# Tuning the mean nearest-neighbour distance of Cd4TeSeS2 (Cm) by biaxial strain in the (001) plane

Goal: find the biaxial strain in the (001) plane at which the mean nearest-neighbour distance of Cd4TeSeS2 (Cm) equals 2.554 Å to within 0.001 Å. Method: PBEsol calculations in GPAW. For this question, the set of allowed settings is fixed: -3, -2, -1 and 0 %.

Starting at 0 %, the calculation gives 2.576 Å. At this point the result is too high. It is known that stretching a crystal usually moves its atoms apart. Applying this, the next setting is −1 %, and the run gives 2.569 Å. A straight line through the last two runs reaches the target at about −3.1 %. The nearest available setting is −3 %, and it gives 2.555 Å. The result meets the target of 2.554 Å within the tolerance. The search stops here.